The aim was to find, among 9 crystals of space group P3m1, one whose minimum direct gap is 2.7 eV to within 0.1 eV, calculating candidates one after another with evGW0@r2SCAN in VASP. We took structures that had already been relaxed with HSE06.

The candidates and their known mean atomic mass are as follows.

```
candidate,mean atomic mass (u)
AlInAs2,73
InAlSb2,96
GaAlP2,40
AlGa2N3,35
InAlN2,42
SrGaSiH,47
GaAlAs2,62
GaAlSb2,85
AlInP2,51
```

Since crystals of space group P3m1 with a higher mean atomic mass have mostly shown a smaller minimum direct gap in earlier results, the candidates are chosen with this in mind.

The search began with GaAlAs2, with a result of 1.8 eV.

Since the result is too low, we chose InAlN2, whose mean atomic mass is lower at 42 u, and obtained 2.3 eV.

Too low, so a lower mean atomic mass was needed next. AlGa2N3, with a mean atomic mass of 35 u, yields 4.2 eV.

A straight line through the last two results puts the target at a mean atomic mass of about 41 u. Of the remaining candidates, GaAlP2 (40 u) comes nearest, and it gives 2.7 eV.

That is close enough to the target, 2.7 eV, and the search ends with this crystal after four runs.